Target: a density of 7.01 g/cm³ for NbO (Pm-3m), within 0.02 g/cm³. The setting varied is biaxial strain in the (001) plane, and the density is calculated with r2SCAN using the unnamed plane-wave code. Only the following settings can be checked: -2, -1, 0, +1 and +2 %.

The first run, at 0 %, gives 7.23 g/cm³. The value so far is too high. Since stretching a crystal usually lowers its density, the next run moves to +2 %, which gives 7.00 g/cm³. That is within tolerance of the target, so the search stops here. An exact value of 7.01 g/cm³ would correspond to roughly +1.91 %, interpolated between runs.